## Matching a desired shear modulus within a set of crystals that contain tantalum

Which of 14 crystals that contain tantalum reaches a shear modulus of 105.6 GPa, within 6.0 GPa? To answer this, I computed the shear modulus of one candidate at a time with PBE in GPAW. The following table gives the previously calculated formation energy for each candidate.

```
candidate          formation energy (eV/atom)
TaMo3C4 (Pm-3m)                        -0.090
TaMnAlCo (F-43m)                       -0.393
TaNbSi2 (P4/mmm)                       -0.136
TiTaRu2 (Heusler)                      -0.524
TaCo2Ag (P4/mmm)                        0.090
TaNbGe2 (P4/mmm)                        0.002
TaSiC2 (P-4m2)                          0.195
TaNb2B6 (R-3m)                         -0.716
Ta2NbGe6 (C222)                        -0.276
HfTa2C3 (P-3m1)                        -0.795
TaWC2 (P4/mmm)                         -0.219
TaNbB2 (P4/mmm)                        -0.643
Mg7Ta (Fm-3m)                           0.172
Ta2Zn2O7 (Fd-3m)                       -2.131
```

I chose candidates using a trend seen in earlier results for crystals that contain tantalum: those with a higher formation energy mostly have a lower shear modulus.

I began with TaMnAlCo and found a shear modulus of 124.2 GPa.

The result lies above the target, which calls for a higher formation energy. I took Ta2NbGe6, at -0.276 eV/atom, and its calculation gave 107.8 GPa.

This agrees with 105.6 GPa within the tolerance, so no further candidates needed to be examined.